The shear modulus of Pd8Mo (I4/mmm) depends on the share of Pd replaced by Rh. We look for the share of Pd replaced by Rh at which it equals 145.92 GPa, within 4.00 GPa. All runs use MACE-MPA-0 in MACE 0.3.16. Only the settings 12.5, 62.5, 87.5 and 100 % are available for the calculations.

Step 1: run at 87.5 %. The value is 126.01 GPa. We are below the target. To find the direction, we make a second run at 100 %. It yields 144.35 GPa. The result agrees with the target 145.92 GPa within the tolerance. We stop after two runs.